### Screening films with (100) faces for a chosen ionisation energy

The question is which of 12 films with (100) faces has an ionisation energy of 4.63 eV within 0.10 eV. To answer it, we calculate the ionisation energy with PBEsol in VASP 6.6.1, taking the candidates one by one.

The table below gives the band gap of every candidate, taken from earlier calculations.

| candidate | crystal structure | film | band gap (eV) |
|---|---|---|---|
| AlIn2P3(100) | I-4m2 | 4.1 Å | 1.74 |
| Ge2Sn(100) | C2/m | 6.3 Å, H-capped | 0.79 |
| Mg4CdS5(100) | I-4m2 | 6.0 Å | 2.59 |
| In5Sb2As3(100) | I-4m2 | 4.4 Å | 0.91 |
| ZnSiN2(100) | Pna2_1 | 13.1 Å | 2.10 |
| Mg3H2Cl4(100) | I4/mmm | 7.3 Å | 4.39 |
| ZrTiO4(100) | Pmma | 3.9 Å | 2.87 |
| Cs5Br4Cl(100) | I4/m | 5.6 Å | 4.14 |
| AlIn4Sb5(100) | Imm2 | 4.6 Å | 1.12 |
| MgGeN2(100) | Pna2_1 | 5.5 Å | 1.54 |
| Ga3AsP2(100) | I-4m2 | 3.9 Å | 1.69 |
| SiSn(100) | Ama2 | 6.3 Å, H-capped | 1.29 |

Among films with (100) faces, a larger band gap has mostly gone together with a higher ionisation energy in earlier results. We use this trend to decide which candidate to try next.

1. For the first candidate, AlIn4Sb5(100), the ionisation energy comes to 4.88 eV.
2. Since the result is too high, Ge2Sn(100) comes next. Its band gap of 0.79 eV is smaller. The calculation gives 4.64 eV.

Since this is within the tolerance of the target, this crystal is the one we were looking for.